## Adjusting biaxial strain in the (0001) plane to reach a target volume per atom in Rb4PdPtF12 (R-3m)

This section finds the biaxial strain in the (0001) plane at which the volume per atom of Rb4PdPtF12 (R-3m) comes to 18.717 Å³, within 0.030 Å³, using calculations with PET-OMat-S in UPET 0.3.1. Calculations are available only at -2.4, -1.6, -0.8 and 0 %.

A first run at 0 % yields 18.898 Å³. So far the value is too high. It is known that stretching a crystal usually gives it more volume, and this points to −1.6 % as the next setting. The calculation there gives 18.559 Å³. A linear estimate from the two latest runs gives about −0.85 %. Running at −0.8 %, the closest available setting, yields 18.730 Å³. The target is reached within the tolerance, and the search finishes here.